The task is to locate the biaxial strain in the (0001) plane at which Cd2SnPb2Te5 (R3m) reaches a mean nearest-neighbour distance of 3.1328 Å, with a tolerance of 0.0020 Å. Calculations were done with r2SCAN in VASP. Only the following settings can be checked: -1.5, -0.75, 0, +0.75 and +1.5 %.

Run 1 was made at 0 % and gave 3.1409 Å.

So far the value is too high, and stretching a crystal usually moves its atoms apart. On that basis -0.75 % is next. Outcome: 3.1328 Å. This lies within tolerance of the target of 3.1328 Å, and the search ends after two runs.